SrMn2As2 (P-3m1): setting the net spin moment per atom by biaxial strain in the (0001) plane

This brief seeks the biaxial strain in the (0001) plane that brings the net spin moment per atom of SrMn2As2 (P-3m1) to 1.25 μB within 0.02 μB, using r2SCAN in VASP. Before the calculations, the structures were relaxed using PBEsol. No settings other than -2, -1, 0, +1 and +2 % are available for calculation.

The search starts at 0 %, which gives 1.33 μB.

This is too high, and one run does not show which way to move, so a second run is made at +2 %. It gives 1.68 μB.

That moved away from the target. Going the other way, to −2 %, gives 1.25 μB.

That is close enough to 1.25 μB, and the search finishes here.

The table below gives every run, in chronological order.

```
strain (%)  net moment per atom (μB)
0                               1.33
2                               1.68
−2                              1.25
```